# Looking among films with (11-20) faces that contain antimony for one with a given work function

The question is which of 9 films with (11-20) faces that contain antimony has a work function of 4.28 eV, within 0.02 eV. The work function is calculated with PBE in VASP 6.6.1, one candidate at a time.

From earlier calculations, the mean nearest-neighbour distance of each candidate is already known:

| candidate | crystal structure | film | mean nearest-neighbour distance (Å) |
|---|---|---|---|
| TiMnSb2(11-20) | P-3m1 | 8.0 Å | 2.71 |
| InAu2BiSb2(11-20) | R3m | 9.3 Å | 2.79 |
| InNi4Sb(11-20) | P-6m2 | 4.3 Å | 2.53 |
| B2SbP(11-20) | P3m1 | 5.2 Å | 1.99 |
| Pd2BiSb(11-20) | P-6m2 | 10.5 Å | 2.73 |
| MnSb(11-20) | NiAs type | 6.1 Å | 2.71 |
| InAu2SnSb2(11-20) | R3m | 7.3 Å | 2.85 |
| Cd3Sn3Sb4As2(11-20) | – | 7 Å, As at the surface | 2.73 |
| Ni2SbTe2(11-20) | P6_3/mmc | 7.8 Å | 2.50 |

Going by earlier results for films with (11-20) faces that contain antimony, those with a larger mean nearest-neighbour distance mostly have a smaller work function. This guides which one to try.

For MnSb(11-20), the first candidate, the calculation gives 4.33 eV. That is too high, so a crystal with a larger mean nearest-neighbour distance comes next: Pd2BiSb(11-20), whose mean nearest-neighbour distance is 2.73 Å. It gives 4.43 eV. That moved away from the target for Pd2BiSb(11-20), so the rule based on mean nearest-neighbour distance clearly has limits. To bring the value down, InAu2SnSb2(11-20) is next, as its mean nearest-neighbour distance is larger (2.85 Å). The result is 4.27 eV. Close enough: this is the crystal that was wanted.